Which of 13 crystals that contain copper has a mean nearest-neighbour distance of 2.3343 Å, within 0.0200 Å? The mean nearest-neighbour distance was calculated for one candidate at a time with PBE in VASP. Each candidate is listed below together with its known mean atomic mass.

| candidate | structure | mean atomic mass (u) |
|---|---|---|
| Co4NiCu5Pt2 | Pmm2 | 84 |
| TaAl2Cu | I4/mmm | 75 |
| ZnCo4CuS8 | F-43m | 44 |
| CoCu2 | CdI2 type | 62 |
| Mn2CoCuGeSn | P3m1 | 71 |
| Al2CuAg | Imm2 | 56 |
| CoCuRu2 | P-6m2 | 81 |
| InCu3PdBi | P-6m2 | 103 |
| CoCuSe2 | P3m1 | 70 |
| La2CuSnO6 | R-3 | 56 |
| Co3NiCu | Imm2 | 60 |
| Cu5Pt | P2/m | 85 |
| CuAgIrRu | P4mm | 116 |

Among crystals that contain copper, a higher mean atomic mass has in earlier results mostly gone together with a larger mean nearest-neighbour distance, and the search makes use of this.

The first candidate is La2CuSnO6, whose mean nearest-neighbour distance comes out as 2.1438 Å.

To raise the result, a candidate with a higher mean atomic mass is needed. CoCuRu2, at 81 u, gives 2.5565 Å.

Linear estimate from the last two results: a mean atomic mass of about 68 u. The closest remaining candidate is CoCuSe2, at 70 u. It gives 2.3265 Å.

Since the value is within the tolerance, this crystal is identified as the one sought, and no further candidates need to be examined.